This section records a search among 13 crystals that contain gallium for one with a volume per atom of 24.37 Å³, with a tolerance of 0.70 Å³. Candidates are calculated one after another with BLYP+D3 using SIESTA.

The search is guided by the mean atomic mass, known for all candidates and given below.

```
candidate,structure,mean atomic mass (u)
Al2GaSb2As,I-4m2,73.69
Al2GaPN2,Cm,30.45
GaInN2,P3m1,53.14
GaInAs2,P3m1,83.60
Ga4Sb3As,Cm,89.89
GaIn3Se2S2,R3m,79.53
Al2GaInO6,R3,33.45
GaInSb2,P3m1,107.02
Al2GaSb2P,Cm,66.36
Al2GaAsP2,I-4m2,43.43
Al2GaAs2P,Cm,50.75
GaAlSb2,P3m1,85.06
GaInP2,P3m1,61.62
```

Previous work on crystals that contain gallium shows that a higher mean atomic mass usually goes with a larger volume per atom. Within crystals that contain gallium, this serves as a guide when choosing which candidate to calculate.

The first candidate is Al2GaSb2P, with a volume per atom of 27.35 Å³. This is too high, so the next candidate has a lower mean atomic mass: GaInN2, with 53.14 u. It gives 14.19 Å³. On a straight line through the two latest results, the target corresponds to a mean atomic mass of about 63.37 u. Among the remaining candidates GaInP2 is nearest, with 61.62 u. Its value is 24.27 Å³. Being within the tolerance, this crystal satisfies the search, and no further candidates are examined.